Which of 12 crystals that contain sulfur has a volume per atom of 26.510 Å³, within 0.500 Å³? The volume per atom is calculated with MACE-MPA-0 in MACE, one candidate at a time.

Already available is the mean atomic mass of every candidate, as shown below.

| candidate | mean atomic mass (u) |
|---|---|
| Ba2YCu5S6 (C2/m) | 62 |
| CaSO4 (F-43m) | 23 |
| Ge3SeS2 (P-3m1) | 60 |
| MgZn2CdS4 (P3m1) | 49 |
| Li2ScSbS4 (C2/m) | 39 |
| Zn2Pb3SeS4 (R3m) | 96 |
| Zr2CS (P6_3/mmc) | 57 |
| Cd8SeS7 (P3m1) | 75 |
| CaSO3 (Pnma) | 24 |
| CoCuS2 (R-3m) | 47 |
| Rb4SeS4 (P-43m) | 61 |
| CdAgAuSiS4 (I-4) | 72 |

The search draws on a trend seen earlier for crystals that contain sulfur: a higher mean atomic mass mostly comes with a larger volume per atom. The search begins with Ba2YCu5S6, which gives 20.730 Å³. To bring the value up, Cd8SeS7 is chosen for its higher mean atomic mass of 75 u. It yields 26.775 Å³. This value matches the target of 26.510 Å³ within the tolerance, so the search ends with this crystal.